Calculations with MACE-MPA-0 in MACE are run on one candidate at a time to find which of 11 crystals of space group Cm that contain oxygen has a volume per atom of 11.365 Å³, within 0.400 Å³. The candidates are listed below with their mean atomic mass, which is already known.

| candidate | mean atomic mass (u) |
|---|---|
| Zn3CdHg2O6 | 67.1 |
| MgZn2SnO4 | 42.2 |
| La4Te3SO4 | 86.2 |
| LaScTa2O8 | 56.1 |
| HfTi3O8 | 37.5 |
| La3LuO6 | 68.8 |
| Al3BiO6 | 38.6 |
| Zn2CdO3 | 48.5 |
| ZrSi4Ge2SnO16 | 30.1 |
| YAs3O8 | 36.8 |
| La4S5O | 73.2 |

For crystals of space group Cm that contain oxygen, earlier data link a higher mean atomic mass to a larger volume per atom in most cases, and this steers the selection. The first candidate is Zn3CdHg2O6, with a volume per atom of 13.550 Å³. As the value is above the target, LaScTa2O8 is chosen next for its lower mean atomic mass of 56.1 u. It yields 13.892 Å³. Against the rule of thumb, LaScTa2O8 lands further from the target. The mean atomic mass alone does not decide the outcome, and the search goes on. As the value is above the target, Zn2CdO3 is chosen next for its lower mean atomic mass of 48.5 u. It yields 13.797 Å³. Above target. Next is Al3BiO6, whose mean atomic mass is lower, at 38.6 u. It returns 12.113 Å³. Drawing a straight line through the last two points gives a mean atomic mass of roughly 34.2 u. Nearest among the rest is YAs3O8 (36.8 u), yielding 11.547 Å³. The result is close enough to the target, and the search among crystals stops here.